The aim is to determine the pressure at which the lattice parameter a of NiPd3Ge4 (Pm) reaches 5.6122 Å to within 0.0050 Å. The question is addressed through calculations with PBEsol in GPAW 26.7.0. Runs were possible at 0, 2.5, 5, 7.5 and 10 GPa only, and the discussion below is confined to these settings.

At 0 GPa, the initial calculation yields a value of 5.6214 Å.

At 2.5 GPa, the calculation gives 5.5952 Å. This setting was selected because the preceding value was too high and because pressure usually shortens the lattice parameters. The search ends without a setting that meets the tolerance. The settings 0 GPa and 2.5 GPa are adjacent, and their results enclose the target of 5.6122 Å, but both lie outside the permitted deviation. The closest result is that of 0 GPa, namely 5.6214 Å. Interpolating linearly between the two gives an estimate of about 0.9 GPa.